At which biaxial strain in the (100) plane does the in-plane stress of ZrTiSe4 (P2/m) come to -0.920 GPa, within 0.200 GPa? Calculations with r2SCAN+D3(BJ), run in VASP, are used to settle this. The available settings are -1.5, -0.75, +0.75 and +1.5 %, and runs at any other setting are not possible.

A first calculation at -1.5 % yields -2.148 GPa.

It is known that more stretching needs more tensile stress. With the value so far too low, the workflow continues on the side this indicates and calculates -0.75 %, which yields -1.059 GPa. With this, the target of -0.920 GPa is met within the tolerance, and no further runs are needed.